### Band gap of SiGe (Ama2) as a function of shear strain between [001] and [010]

This search seeks the shear strain between [001] and [010] at which the band gap of SiGe (Ama2) equals 0.271 eV within 0.010 eV, computed with PBE in GPAW 26.7.0. Calculations are available only at 0, +1.5, +3 and +4.5 %.

The run at +4.5 % returns 0.186 eV.
The first run, at an extreme setting, gave a value too low, so only settings on one side remain. +1.5 % is next and gives 0.374 eV.
The linear estimate is about +3.1 %. Its nearest available setting, +3 %, returns 0.278 eV.
This satisfies the tolerance, and the search is complete after three runs.